### The hunt through films with (001) faces for a given ionisation energy

The goal is a crystal with an ionisation energy of 4.9 eV, within 0.1 eV, from a pool of 8 films with (001) faces. Calculations with rev-vdW-DF2, run in CP2K, check the candidates one by one. Before these calculations, the crystal structures were relaxed with PBE.

From earlier calculations, the band gap of each candidate is already known:

| candidate | crystal structure | film | band gap (eV) |
|---|---|---|---|
| ScN(001) | rock salt | 4.5 Å | 0.515 |
| MgTi2O5(001) | Cmcm | 5.1 Å | 2.705 |
| BaAgO2(001) | Cmcm | 4.4 Å | 0.232 |
| LaNbO4(001) | I4_1/a | 8.8 Å | 3.874 |
| Na3AsS4(001) | P-42_1c | 18.0 Å | 1.555 |
| KSbSe2(001) | P2/c | 18.8 Å | 1.085 |
| SiGe(001) | Pnma | 3.4 Å, H-capped | 1.446 |
| RuP4(001) | P-1 | 11.7 Å | 0.228 |

Earlier results for films with (001) faces show that those with a larger band gap mostly have a higher ionisation energy. This guides the choice of the next candidate.

The first candidate is Na3AsS4(001), with an ionisation energy of 6.0 eV. The result lies above the target. We move to a crystal with a smaller band gap, BaAgO2(001) (0.232 eV), and get 4.5 eV. A linear estimate from the last two results points to a band gap near 0.585 eV. The closest remaining candidate is ScN(001), with 0.515 eV, and its result is 3.7 eV. Contrary to the rule of thumb, ScN(001) lands further from the target, a sign that band gap alone does not decide the outcome. We go on. Since the result is too low, the search turns to SiGe(001), whose band gap is larger at 1.446 eV. Its result is 5.0 eV. That is close enough to the target to end the search, after four runs, with this crystal.